Among 10 films that contain aluminium, a crystal with an electron affinity of 3.3 eV within 0.1 eV is sought. The electron affinity is obtained for one candidate after another from LDA calculations in Quantum ESPRESSO.

For each candidate, the band gap is already known from previous calculations and is listed below.

```
candidate           crystal structure    film  band gap (eV)
Al3In2As3P2(11-20)                R3m   6.1 Å           0.35
AlGaSbAs(11-20)                   R3m   8.3 Å           0.75
AlGa2P3(11-20)                   P3m1   7.7 Å           1.13
Sc3AlInN5(110)                   I4mm   6.6 Å           1.08
AlGa4As3P2(11-20)                 R3m   5.9 Å           0.19
Al2SbAs(11-20)                    R3m  18.7 Å           0.49
Sc2AlN3(001)                     Cmcm   8.7 Å           0.55
YScAlN3(11-20)                   P3m1   7.9 Å           0.64
La2AlGaO6(11-20)                  R-3   8.1 Å           3.24
Al2O3(100)                       C2/m   5.7 Å           4.40
```

The selection relies on a trend seen in earlier results for films that contain aluminium: those with a larger band gap mostly have a smaller electron affinity.

The initial candidate is Al3In2As3P2(11-20), which gives 5.1 eV. The result lies above the target, so La2AlGaO6(11-20) is taken next because of its larger band gap of 3.24 eV. It gives 3.3 eV. This crystal meets the target of 3.3 eV within the tolerance and is the one sought.